We determine the pressure at which the minimum direct gap of BAs (zinc blende) reaches 3.299 eV, within 0.004 eV, using PBE calculations in FLEUR MaX-R8.1. The crystal structures had been relaxed with PBEsol before these calculations. Calculations are available only at 0, 2.5, 5 and 10 GPa.

Starting at 2.5 GPa, we obtain 3.312 eV. This is above the target, and a single run does not show which way to move, so a second run is made at 0 GPa. It gives 3.290 eV. Although 3.299 eV falls between the results for the adjacent settings 0 GPa and 2.5 GPa, neither lies within the tolerance. The closest result is 3.290 eV, from 0 GPa. A linear estimate between the two places the target at about 1.0 GPa.